### Adjusting strain along [111] under uniaxial stress to reach a set mean nearest-neighbour distance for BeSe (zinc blende)

This report covers a search for the strain along [111] under uniaxial stress that gives BeSe (zinc blende) a mean nearest-neighbour distance of 2.2256 Å within 0.0010 Å, based on r2SCAN calculations in VASP. The search is confined to -1.5, -0.75, 0, +0.75 and +1.5 %, since runs are possible at these settings only.

At 0 %, the first calculation yields 2.2374 Å.

The result so far is too high, and stretching a crystal usually moves its atoms apart. On that basis the search continues with -0.75 %, which returns 2.2261 Å.

The search ends here, since the result is close enough to the target. Total: two runs.